The goal is a crystal with a band gap of 1.42 eV, within 0.05 eV, from a pool of 10 crystals that contain zinc. Calculations with r2SCAN, run in GPAW 26.7.0, check the candidates one by one.

The table shows the mean nearest-neighbour distance for every candidate, taken from earlier calculations.

```
candidate	structure	mean nearest-neighbour distance (Å)
MgZnS2	P4/mmm	2.57
Zn6P3I2Br	P31m	2.39
ZnSe	wurtzite	2.45
ZnAg2GeS4	I-42m	2.33
Mg2ZnN2	P-3m1	2.12
Zn2Sn2TeSe3	P4/mmm	2.86
ZnBiAsSe	R3m	2.55
ZnCd3Se2S2	Cm	2.47
Zn2SiGeP4	Pc	2.29
ZnCdGe2As4	I-4	2.47
```

A pattern from earlier results for crystals that contain zinc helps here: those whose mean nearest-neighbour distance is larger mostly have a band gap that is smaller.

Calculated first, ZnSe yields a band gap of 1.96 eV. The result is too high. Aiming lower, we pick a candidate with a larger mean nearest-neighbour distance, namely MgZnS2 with 2.57 Å, and obtain 0.18 eV. That is too low, so the next candidate should have a smaller mean nearest-neighbour distance: ZnCd3Se2S2, at 2.47 Å. It gives 1.41 eV. This is the crystal the search was looking for, found after three runs.